We search for the biaxial strain in the (001) plane that brings the density of Al2GaIn5N8 (Cm) to 6.255 g/cm³ ± 0.010 g/cm³. All runs use r2SCAN in VASP. Runs are possible only at -3.6, -2.4, -1.2 and 0 %.

At 0 %, the first run gives 6.162 g/cm³.

The current result is too low. It is known that stretching a crystal usually lowers its density. This points to -2.4 %, which gives 6.346 g/cm³.

From a straight line through the last two points, the target lies at about -1.2 %. The run at -1.2 % gives 6.252 g/cm³.

The result meets the target of 6.255 g/cm³ within the tolerance. The search ends after three runs.